For SiO2 (rutile), the question is which strain along [100] under uniaxial stress brings the lattice thermal conductivity at 300 K to 93 W/(m K) within 1 W/(m K). Calculations with r2SCAN in VASP were used to find out. It should be said that runs could only be carried out at -3, -2, -1 and 0 %, and no intermediate settings were considered.

At −3 %, the first calculation gives 100 W/(m K). The first run used the setting at one end of the available range, and the value it gave was too high. This meant that only the settings on one side of it were left to try, so the next run used −1 %, which gave 93 W/(m K). The run at −1 % gives 93 W/(m K), close enough to 93 W/(m K), and the search stopped here after two runs.